The task is to find the biaxial strain in the (0001) plane at which Y4Zr3HfO14 (R-3m) has a strain normal to the plane of 1.649 %, within 0.200 %. Calculations with r2SCAN in VASP 6.6.1 provide the answer. For this task, you pick your runs from -3, -1.5, +1.5 and +3 % and from nothing else.

You start at −3 % and obtain 2.361 %. The current value is too high. From physics we know that a crystal that is stretched in a plane usually gets thinner across it, so +1.5 % is the sensible next choice. It yields −1.102 %.

The last two runs, joined by a straight line, suggest about −2.1 %. The closest available choice is −1.5 %, and it yields 1.150 %. None of the available settings works. The results for −3 % and −1.5 % enclose the target of 1.649 %, and both lie outside the tolerance. Of the two, −1.5 % comes closest with 1.150 %. A linear estimate places the target at about −2.1 %.